**Search over biaxial strain in the (10-10) plane for a target density of Al3As2P (P3m1)**

The aim was to find the biaxial strain in the (10-10) plane at which the density of Al3As2P (P3m1) reached 3.259 g/cm³, within 0.008 g/cm³. This was answered with PBEsol calculations in GPAW 26.7.0. No runs were possible between or beyond the listed settings, which were -2, -1, 0, +1 and +2 %.

At +2 %, the first run gave 3.191 g/cm³. The next setting, +1 %, was chosen on the side indicated by the fact that stretching a crystal usually lowers its density, as the value so far was too low. It gave 3.233 g/cm³. From the last two runs, a linear estimate pointed to about +0.4 %. At 0 %, the nearest setting available, the result was 3.275 g/cm³. Between the neighbouring settings 0 % and +1 % the result passed through 3.259 g/cm³, but no available setting came within the tolerance. The closest result, 3.275 g/cm³, came from 0 %. A linear estimate put the crossing at about +0.4 %.

A record of all runs, in the order in which they were performed, is given below.

```
strain (%)	density (g/cm³)
2	3.191
1	3.233
0	3.275
```